Determination of the biaxial strain in the (001) plane at which Hf3TiSi8 (C222) attains a target density

For Hf3TiSi8 (C222), the biaxial strain in the (001) plane giving a density of 7.189 g/cm³, with a tolerance of 0.020 g/cm³, was searched for. The calculations were carried out at the PET-MAD-S 1.6 level using UPET. Only the settings 0, +1, +2 and +3 % can be used for the runs.

A first calculation was made at +1 %, yielding 7.094 g/cm³. So far the result is too low. It is known that stretching a crystal usually lowers its density. Accordingly, 0 % is chosen as the next setting, and 7.203 g/cm³ is obtained. This lies within the tolerance, and the search is ended.